Which of 11 crystals of 5 elements has a formation energy of −1.433 eV/atom, within 0.100 eV/atom? The formation energy is calculated with PBEsol in VASP, one candidate at a time.

The mean atomic mass of each candidate is already known:

```
candidate	structure	mean atomic mass (u)
Ba2CaTi4PbO12	I4mm	45
LaCu2BiSe2O2	P4mm	83
BaScNbSnO6	R3m	49
Zn2CdHgTe2Se2	Pm	107
SrZrSnPbO6	F-43m	60
Ba3Al3SiGe2H3	R3	56
TiNbAl3NiRu4	Amm2	68
CsRbNaScF6	F-43m	40
ZrHfNbAlO8	I-4	43
Ba4HfTi2SnO12	Amm2	57
Cd2Cu4Sn2Te7S	Cm	103
```

Among crystals of 5 elements, a higher mean atomic mass has mostly gone with a higher formation energy in earlier results, and the search uses this. The calculation for Ba2CaTi4PbO12, the first candidate, yields −3.011 eV/atom. Below the target. Next is LaCu2BiSe2O2, whose mean atomic mass is higher at 83 u, with a result of −1.383 eV/atom. This crystal is the one sought, and the search ends here.